The target was a density of 4.04 g/cm³ for FeNiSi2O6 (R-3), with a tolerance of 0.01 g/cm³, and the setting to find was the biaxial strain in the (0001) plane. All runs used MACE-MPA-0 in MACE. The calculations could only be run at -1, 0, +1 and +2 %.

At +1 %, the first result was 3.95 g/cm³. The result so far was too low, and stretching a crystal usually lowers its density. That pointed to -1 % as the next setting, which gave 4.04 g/cm³. With that run inside the tolerance, the search was complete after two runs.